# Reaching a set density in Si2Sn3Pb3 (Pmm2) by changing the pressure

The question is at which pressure the density of Si2Sn3Pb3 (Pmm2) reaches 6.670 g/cm³, within 0.010 g/cm³. We answer it with PBEsol calculations in VASP. The settings we can actually compute are 0, 0.5, 1 and 2 GPa, and no others.

Starting from 0 GPa, we obtain 6.518 g/cm³.

The value so far is too low. Since pressure raises the density, the next setting to try is 1 GPa, and it gives 6.665 g/cm³. That is within the tolerance, so the search stops here.